## The band gap of AlAs (zinc blende) as a function of shear strain between [001] and [110]

At which shear strain between [001] and [110] does the band gap of AlAs (zinc blende) reach 1.65 eV, within 0.01 eV? This is answered by calculations with MS2 in GPAW 26.7.0. The setting can take only the values 0, +1.5, +3 and +4.5 %, and each run uses one of these.

Starting at 0 %, the calculation gives 1.80 eV. An extreme setting was used first, and the value it produced is above the target. Because no setting lies further out, the search proceeds inward to +3 %, which gives 1.65 eV. The result lies within the tolerance of the target value, and the search stops after two runs.